Question: which of 12 films with (111) faces has an electron affinity of 3.609 eV, within 0.200 eV? The electron affinity is calculated one candidate at a time with PBE in CP2K. Earlier calculations give the band gap of each candidate:

```
candidate      crystal structure                     film  band gap (eV)
CeO2(111)               fluorite                    9.3 Å          1.748
Cd3Cl2F4(111)                  –  10 Å, Cl at the surface          2.853
Si(111)                  diamond         12.6 Å, H-capped          1.189
Ca2OsH6(111)               Fm-3m                    8.3 Å          2.772
CaF2(111)               fluorite                   12.6 Å          6.720
CaBrCl(111)                    –   8 Å, Br at the surface          4.942
K2PdCl6(111)               Fm-3m                   23.0 Å          1.190
Cs2TeCl6(111)              Fm-3m                   18.7 Å          2.697
K2PtBr6(111)               Fm-3m                    5.8 Å          1.576
CaCl2(111)                     –   8 Å, Cl at the surface          5.148
Cs2SnI6(111)               Fm-3m                   20.9 Å          0.309
CdF2(111)                      –   10 Å, F at the surface          3.093
```

For films with (111) faces, earlier results link band gap and electron affinity: where the band gap is larger, the electron affinity is mostly smaller. This sets the order of the search.

Run 1, Cs2SnI6(111): 5.394 eV. Too high. Cs2TeCl6(111), whose band gap is 2.697 eV, is larger in band gap and gives 3.583 eV. The result is close enough to 3.609 eV, and the search ends with this crystal.